### A screen of crystals of space group R-3m by mean nearest-neighbour distance

The aim is to find, among 11 crystals of space group R-3m, a crystal whose mean nearest-neighbour distance is 2.53 Å to within 0.02 Å. Candidates were calculated one after another using PBE in GPAW 26.7.0. The mean atomic mass is available for all candidates and is tabulated here.

```
candidate   mean atomic mass (u)
Cu3Pd3Sn2                     93
TiNbGe2                       72
FeAg                          82
Mn3Ni3Ge2                     61
Al4AgPtRu2                    77
CsCuF2                        59
NaTlO2                        65
Sn2SeS                        87
HgSbSe2                      120
Zr2V3Zn                       67
La2AlAgAu4                   150
```

For crystals of space group R-3m, earlier results indicate that the mean nearest-neighbour distance is mostly larger where the mean atomic mass is higher. The choice of candidates follows this tendency. The first candidate is HgSbSe2, whose mean nearest-neighbour distance comes out as 2.95 Å. As the result exceeds the target, the search moves to a lower mean atomic mass. The next candidate, CsCuF2 (59 u), yields 2.53 Å. This crystal meets the target within the tolerance and is the one sought.